### Matching a wanted volume per atom within crystals that contain lead

I searched 13 crystals that contain lead for a volume per atom of 13.792 Å³, allowing 0.800 Å³ either way, calculating one candidate at a time with SevenNet-l3i5 in SevenNet 0.13.0. Each candidate is listed below with its mean atomic mass, known in advance.

| candidate | mean atomic mass (u) |
|---|---|
| HfTi2Pb3Se9 (Cmmm) | 107.1 |
| SrCaHfPbO6 (F-43m) | 60.9 |
| Ca2TiPbO6 (Amm2) | 43.1 |
| SiGe2PbO8 (C2) | 42.4 |
| PbBrCl (P4/nmm) | 107.5 |
| LiRePb2O6 (Fm-3m) | 70.4 |
| SnPbTeSe (P4/mmm) | 133.1 |
| ZrAl2PbO6 (Imm2) | 44.8 |
| HfPbO3 (I4/m) | 86.7 |
| HfRuPb2O6 (C2/m) | 79.0 |
| Tl2Pb3O5F2 (I4/mmm) | 95.7 |
| SiGeSnPbO8 (Imm2) | 46.2 |
| SrCaTi4Pb2O12 (I4/mmm) | 46.3 |

For crystals that contain lead, the earlier data suggest a pattern: the mean atomic mass and the volume per atom mostly rise together. So when I needed a larger volume per atom, I looked at candidates with a higher mean atomic mass.

I calculated LiRePb2O6 first. The result was 12.939 Å³. Too low. I picked HfRuPb2O6 next, with a higher mean atomic mass of 79.0 u, and obtained 13.381 Å³. Since this result is within the tolerance, I stopped here. This is the crystal the search was for.